Among 8 films that contain aluminium, one with an ionisation energy of 5.7 eV (tolerance 0.1 eV) is wanted. Candidates are calculated singly with PBEsol in VASP 6.6.1.

The mean nearest-neighbour distance of each candidate is known from earlier calculations:

| candidate | crystal structure | film | mean nearest-neighbour distance (Å) |
|---|---|---|---|
| AlIn4Sb5(11-20) | R3m | 9.1 Å | 2.77 |
| AlIn2Sb2P(11-20) | P3m1 | 8.7 Å | 2.60 |
| Al5AsP2N2(11-20) | R3m | 3.6 Å | 2.08 |
| Al2S3(0001) | R-3c | 5.4 Å | 2.24 |
| Al4InAs2P3(100) | Imm2 | 6.0 Å | 2.40 |
| Al3Ga2As3P2(010) | Cm | 4.0 Å | 2.33 |
| Al2In3As3P2(010) | Cm | 8.3 Å | 2.44 |
| AlIn4Sb3As2(010) | Cm | 8.9 Å | 2.62 |

In earlier results for films that contain aluminium, the ionisation energy is mostly lower where the mean nearest-neighbour distance is larger. The search relies on this within these crystals.

The first candidate is Al2In3As3P2(010), with an ionisation energy of 5.3 eV.

That is too low, so a crystal with a smaller mean nearest-neighbour distance comes next: Al2S3(0001), with a mean nearest-neighbour distance of 2.24 Å. It gives 5.9 eV.

Joining the last two results by a straight line gives a mean nearest-neighbour distance of about 2.31 Å. Al3Ga2As3P2(010), with 2.33 Å, is nearest among those left and yields 5.6 eV.

It is the crystal that was looked for, found after three runs.